Among 12 crystals that contain aluminium, one with a volume per atom of 11.93 Å³, within 0.50 Å³, is to be found. Candidates are calculated one at a time with PBE in VASP. The mean atomic mass of each candidate is already known and is listed below.

```json
[
  {"candidate": "Al3Rh2 (P6/mmm)", "mean atomic mass (u)": 57.35},
  {"candidate": "GaAlN2 (Pmc2_1)", "mean atomic mass (u)": 31.18},
  {"candidate": "Al2C (I4/mmm)", "mean atomic mass (u)": 21.99},
  {"candidate": "Al2Ni (P-3m1)", "mean atomic mass (u)": 37.55},
  {"candidate": "SrAl2O2 (Cmmm)", "mean atomic mass (u)": 34.72},
  {"candidate": "AlBiO3 (R3c)", "mean atomic mass (u)": 56.79},
  {"candidate": "ScAl2Sb2As (P6/mmm)", "mean atomic mass (u)": 69.56},
  {"candidate": "Ga3AlAs4 (Cm)", "mean atomic mass (u)": 66.98},
  {"candidate": "Al2BP3 (P3m1)", "mean atomic mass (u)": 26.28},
  {"candidate": "NbAl2 (P6/mmm)", "mean atomic mass (u)": 48.96},
  {"candidate": "AlH5 (F-43m)", "mean atomic mass (u)": 5.34},
  {"candidate": "Al5BP6 (P3m1)", "mean atomic mass (u)": 27.63}
]
```

The choice was guided by earlier results for crystals that contain aluminium: where the mean atomic mass is higher, the volume per atom is mostly larger as well.

A first calculation, for Al2Ni, gives 13.87 Å³. Since the last value exceeds the target, a candidate with a lower mean atomic mass is chosen. Al5BP6 (27.63 u) gives 19.39 Å³. Contrary to the rule of thumb, the value for Al5BP6 lies further from the target. Evidently more than the mean atomic mass matters. The search proceeds. Since the last value exceeds the target, a candidate with a lower mean atomic mass is chosen. Al2C (21.99 u) gives 11.74 Å³. The target of 11.93 Å³ is met by this crystal. The search is complete after three runs.